The task is to find, among 10 crystals that contain arsenic, a crystal whose effective electron mass is 0.321 mₑ to within 0.010 mₑ. Each candidate is calculated separately using SIESTA 5.4.2 with PBE+D3.

Here are the known values of the minimum direct gap for the candidates, taken from earlier calculations.

| candidate | structure | minimum direct gap (eV) |
|---|---|---|
| AlGa4As5 | I-4 | 0.66 |
| Al5As3P2 | R3m | 2.20 |
| Al2AsP | R3m | 2.22 |
| Mg3AsP | Pmm2 | 1.22 |
| Li4AsH | I4_1/a | 1.32 |
| AlGa5As6 | Cm | 0.45 |
| Ga2In3AsP4 | R3m | 0.41 |
| Ga5AsP4 | I-4 | 1.43 |
| Al3InAs2P2 | R3m | 1.68 |
| Al2BAsP2 | I-4m2 | 0.84 |

Earlier results for crystals that contain arsenic indicate that the effective electron mass tends to be larger when the minimum direct gap is larger, so I chose candidates with this in mind.

1. First I calculated Ga5AsP4, and the effective electron mass is 0.088 mₑ.
2. The value is below the target. I therefore chose Al5As3P2, with its larger minimum direct gap of 2.20 eV, and got 0.324 mₑ.

This is the crystal I was looking for, so the search ends after two runs.